InP (zinc blende): finding the pressure that gives the wanted band gap

For InP (zinc blende), at which pressure does the band gap come to 0.71 eV within 0.01 eV? This is settled by PBEsol calculations in Quantum ESPRESSO. Worth bearing in mind that runs are limited to 0, 1, 2 and 3 GPa.

First run at 0 GPa: 0.56 eV.
As the opening run used the end-most setting and the result was too low, the search can only go one way from here. 2 GPa gave 0.70 eV.
Inside the tolerance, so no further runs are needed. Two runs in all.